**Screening crystals of space group P-3m1 that contain selenium for a target band gap**

We are looking for a crystal among 9 crystals of space group P-3m1 that contain selenium whose band gap is 0.39 eV, to within 0.02 eV. Each candidate is calculated with LDA in Quantum ESPRESSO 7.5, one after the other. We did not relax the structures with the same method. They had been relaxed with r2SCAN+D3(BJ) before these calculations. The mean atomic mass is already known for each candidate and is listed in the table below.

| candidate | mean atomic mass (u) |
|---|---|
| VSn3Se8 | 86.6 |
| HfSeS | 96.5 |
| Sn2Se3S | 84.4 |
| GeSn3Se8 | 88.4 |
| ZrSnSe4 | 87.6 |
| TiSeS | 53.0 |
| MoTeSe | 100.8 |
| WTeSe | 130.1 |
| Mo2TeSe3 | 92.7 |

We let earlier results guide the search. For crystals of space group P-3m1 that contain selenium, those with a higher mean atomic mass have mostly shown a larger band gap. The search begins with GeSn3Se8, with a band gap of 0.18 eV. Since the value is too low, we picked MoTeSe, which has a higher mean atomic mass of 100.8 u. The result is 0.38 eV. This is within the tolerance, so this crystal is the one sought.